## A search among crystals of space group R3m for a crystal with a given volume per atom

Which of 10 crystals of space group R3m has a volume per atom of 27.5 Å³, within 0.4 Å³? We calculate the volume per atom one candidate at a time with PET-OMAD-S in UPET. For each candidate, the mean atomic mass is already available, as shown in the following table.

\begin{tabular}{lr}
\hline
candidate & mean atomic mass (u) \\
\hline
Al2Ga3Sb4As & 83 \\
AlGa2In2Sb5 & 100 \\
TiWCN & 64 \\
AlSbAsP & 64 \\
Si5Ge3 & 45 \\
ZnSnAsN & 68 \\
Be4CdSe2S3 & 40 \\
In4AsP3 & 78 \\
CaSnPN & 51 \\
Si5GeSn2 & 56 \\
\hline
\end{tabular}

The choice of candidates was guided by earlier results for crystals of space group R3m, in which a higher mean atomic mass mostly came with a larger volume per atom.

1. The search starts with Si5Ge3, for which the volume per atom is 20.9 Å³.
2. With the result too low, the search moves to TiWCN, whose mean atomic mass of 64 u is higher, and obtains 9.9 Å³.
3. With TiWCN, the result moves away from the target despite the rule of thumb, so the mean atomic mass is not the only factor. The search goes on. With the result too low, the search moves to Al2Ga3Sb4As, whose mean atomic mass of 83 u is higher, and obtains 27.6 Å³.

Since this result lies within the tolerance, the crystal is the one sought, and no further candidates were needed.